We look for an elastic constant C11 of 124.47 GPa, within 6.00 GPa, among 9 crystals that contain gallium, calculating one candidate at a time with PBE in VASP 6.6.1.

Here is the formation energy of each candidate, as found in earlier calculations.

| candidate | formation energy (eV/atom) |
|---|---|
| ScAl2GaO6 (P-3m1) | -2.8190 |
| Ga5InAs3P3 (P3m1) | -0.3380 |
| GaCuPCl (R3m) | -0.4255 |
| GaIn3S6 (R3) | -0.4986 |
| AlGaAg2O4 (P-3m1) | -1.5997 |
| Al2Ga3Sb2As3 (I-4m2) | -0.2693 |
| Ga7As2P5 (R3m) | -0.3914 |
| YGaP2 (P-4m2) | -0.6035 |
| Al2GaInN4 (P-42m) | -0.7319 |

We can use a trend from earlier results: in crystals that contain gallium, a higher formation energy usually comes with a lower elastic constant C11. First comes Al2GaInN4: 242.77 GPa. That is too high, so the next crystal should have a higher formation energy: Al2Ga3Sb2As3, with -0.2693 eV/atom. It gives 107.63 GPa. A linear estimate from the last two results points to a formation energy near -0.3269 eV/atom. The closest remaining candidate is Ga5InAs3P3, at -0.3380 eV/atom, which gives 126.51 GPa. That is close enough to the target of 124.47 GPa, so this crystal is the answer.